# Biaxial strain in the (100) plane as a control parameter for the Fermi velocity of YC2 (I4/mmm)

The Fermi velocity of YC2 (I4/mmm) was calculated with VASP 6.6.1 at the PBE level for several values of the biaxial strain in the (100) plane, until a value of 8.968 ×10⁵ m/s was reached within 0.030 ×10⁵ m/s. The available settings are restricted to 0, +1, +2 and +3 %.

At 0 %, a value of 9.185 ×10⁵ m/s was obtained. The first run sat at the edge of the available settings and exceeded the target. The search therefore moved inward to +2 %, where the result was 8.742 ×10⁵ m/s.

A linear estimate from the previous two runs suggests +1.0 %. Accordingly, +1 % was chosen as the nearest available setting, yielding 8.969 ×10⁵ m/s. The deviation from the target of 8.968 ×10⁵ m/s is smaller than the tolerance, and the search was stopped at this point.